Calculations with FLEUR, using PBEsol, are performed candidate by candidate in order to find which of 11 crystals that contain sulfur has a band gap of 2.675 eV, within 0.090 eV. Before these calculations, the structures were relaxed using HSE06.

The candidates, together with their mean atomic mass, already known, are set out below.

| candidate | structure | mean atomic mass (u) |
|---|---|---|
| AlAuS2 | I-42d | 72.02 |
| Au2S | Pn-3m | 142.00 |
| AgGaS2 | P3m1 | 60.43 |
| PbS2 | Fd-3m | 90.44 |
| Cu2SiS3 | Cc | 41.89 |
| CaS | P6_3/mmc | 36.07 |
| Ga2CuPS2 | I-4m2 | 49.68 |
| ZnS | zinc blende | 48.72 |
| MgS | rock salt | 28.18 |
| MgS | NiAs type | 28.18 |
| BaCa2PbBiSbS | I4mm | 112.50 |

Earlier results for crystals that contain sulfur show that those with a higher mean atomic mass mostly have a smaller band gap, and this guides the choice of candidate.

1. We begin with PbS2, which gives 0.432 eV.
2. This is too low, so a crystal with a lower mean atomic mass is taken next: MgS (rock salt), whose mean atomic mass is 28.18 u. It gives 2.714 eV.

The result agrees with the target of 2.675 eV to within the tolerance, so this crystal is the one required.